## Screening of crystals with the half-Heusler structure for a target value of maximum zone-centre phonon frequency without LO shift

This search concerns 12 crystals with the half-Heusler structure, of which one with a maximum zone-centre phonon frequency without LO shift within 10.0 cm⁻¹ of 247.0 cm⁻¹ is to be found. Each candidate is evaluated separately in UPET with PET-MAD-S 1.6. The following values of volume per atom were taken from earlier calculations on the candidates.

| candidate | volume per atom (Å³) |
|---|---|
| CaAuBi | 27.680 |
| LiZnN | 9.634 |
| CaTlBi | 34.894 |
| LiMgHg | 20.880 |
| TiPtGe | 17.543 |
| KInSn | 33.607 |
| TaIrGe | 17.957 |
| InIrBi | 23.124 |
| BaICl | 40.898 |
| MgAuSn | 22.286 |
| InAgAu | 22.304 |
| BaIBr | 43.203 |

Among crystals with the half-Heusler structure, a larger volume per atom has mostly been found together with a lower maximum zone-centre phonon frequency without LO shift in earlier results, and the search is guided accordingly.

1. A first calculation for InIrBi gave a maximum zone-centre phonon frequency without LO shift of 130.1 cm⁻¹.
2. Being below the target, the result points to a smaller volume per atom. For LiZnN (volume per atom 9.634 Å³), the calculation gave 480.6 cm⁻¹.
3. Joining the last two results by a straight line, the target corresponds to a volume per atom of approximately 18.625 Å³. The calculation for TaIrGe, the nearest remaining candidate at 17.957 Å³, gave 211.9 cm⁻¹.
4. A straight line through the last two results put the target at a volume per atom of about 16.870 Å³. Of the remaining candidates, TiPtGe came nearest (17.543 Å³) and gave 249.2 cm⁻¹.

With this result inside the tolerance, the search among the crystals was concluded after four runs.